**Finding the biaxial strain in the (110) plane at which NiSb3 (Im-3) reaches a target density**

At what biaxial strain in the (110) plane is the density of NiSb3 (Im-3) 7.222 g/cm³, to within 0.006 g/cm³? We find out with PBE calculations in the unnamed code. Runs are possible only at -1.5, -1, -0.5 and 0 %.

The first try uses 0 % and yields 7.104 g/cm³. The value so far is too low. Since stretching a crystal usually lowers its density, the next run uses −0.5 %. It gives 7.144 g/cm³. The linear estimate from the last two runs is about −1.48 %. We run at −1.5 %, the closest available setting, and get 7.225 g/cm³. The result is close enough to the target of 7.222 g/cm³. The search stops here.